We search 12 films with (100) faces for an ionisation energy of 6.482 eV, within 0.200 eV, calculating one candidate at a time with HSE06@PBE in GPAW 26.7.0. The geometries come from an earlier relaxation with PBEsol. Known from earlier work, the band gap of each candidate is shown below.

```
candidate,crystal structure,film,band gap (eV)
Sr2CN2Cl2(100),C2/m,4.8 Å,4.60
K2PtH4(100),I4/mmm,11.3 Å,3.74
GaAlP2(100),Pmn2_1,3.8 Å,2.88
SnO2(100),P4_2/mnm,11.9 Å,2.90
Cd3Te2Se(100),Imm2,6.8 Å,2.24
GeO2(100),rutile,4.4 Å,4.34
Al3GaO6(100),–,"12 Å, Ga at the surface",5.53
GaInN2(100),Pmn2_1,8.4 Å,1.85
Rb2S3(100),Cmc2_1,3.7 Å,2.65
AlGa2SbAs2(100),Imm2,8.3 Å,1.33
Al2GaN3(100),Cmc2_1,9.4 Å,3.94
Mg2SiSnO6(100),–,"10 Å, Sn at the surface",4.18
```

Earlier results for films with (100) faces show that those with a larger band gap mostly have a higher ionisation energy. This guides the choice among the candidates.

Starting with Cd3Te2Se(100), we obtain an ionisation energy of 5.798 eV.

Since the value falls short of the target, GaAlP2(100) follows, with a larger band gap of 2.88 eV. It yields 6.396 eV.

This result lies within the tolerance, which identifies the crystal being searched for.